Adjusting the strain along [0001] under uniaxial stress to obtain the required mean nearest-neighbour distance in In6SbAs5 (P3m1)

The aim is to find the strain along [0001] under uniaxial stress at which the mean nearest-neighbour distance of In6SbAs5 (P3m1) reaches 2.637 Å, to within 0.001 Å. This is answered with r2SCAN calculations in VASP. The available runs are restricted to -3, -2, -1 and 0 %.

Starting at 0 % yields 2.657 Å. The value so far is too high. Since stretching a crystal usually moves its atoms apart, the next setting lies on the side this indicates, and -1 % gives 2.647 Å. On a linear estimate from the two most recent runs, the target lies near -2.0 %. A run at -2 %, the nearest available setting, gives 2.637 Å. With this the target of 2.637 Å is met to within tolerance, and no further runs are needed.